Screening films with (10-10) faces by ionisation energy

The question here is which of 11 films with (10-10) faces has an ionisation energy of 5.40 eV, within 0.10 eV. The ionisation energy is calculated one candidate at a time with PBEsol in VASP 6.6.1. For the relaxation of the crystal structures, PBE was used, a different method from the one behind these values. For each candidate, the band gap has been calculated before, and the values are given in the table below.

```
candidate             crystal structure                     film  band gap (eV)
BN(10-10)                      wurtzite                   13.3 Å          3.771
CdTe(10-10)                    wurtzite                   16.2 Å          1.023
Sc2AlN3(10-10)                    P-3m1                   10.8 Å          0.948
ZnSe(10-10)                    wurtzite                   14.0 Å          1.464
GaAs(10-10)                    wurtzite                   14.1 Å          0.623
BaLiBi(10-10)                     P-62m                   14.5 Å          0.445
SiGe(10-10)                    wurtzite         10.3 Å, H-capped          0.767
ZnO(10-10)                            –  11 Å, Zn at the surface          0.857
AlGa2In3As3P3(10-10)               P31m                    6.2 Å          0.870
NaSrP(10-10)                      P-62m                   20.0 Å          0.612
GaN(10-10)                     wurtzite                    5.6 Å          1.785
```

Earlier results for films with (10-10) faces show that those with a larger band gap mostly also have a higher ionisation energy. This was used to guide the choice of candidates.

1. Starting with BaLiBi(10-10), the ionisation energy comes out as 2.67 eV.
2. The result lies below the target, so GaN(10-10) is tried next, as its band gap is larger (1.785 eV). It gives 5.79 eV.
3. A straight line through the two latest results points to a band gap near 1.618 eV. The remaining candidate closest to this is ZnSe(10-10) (1.464 eV). The calculation yields 5.71 eV.
4. Since the result is above the target, a crystal with a smaller band gap is chosen next. This is CdTe(10-10), whose band gap is 1.023 eV, and it gives 5.32 eV.

Since this lies within the tolerance, this crystal is the one being searched for.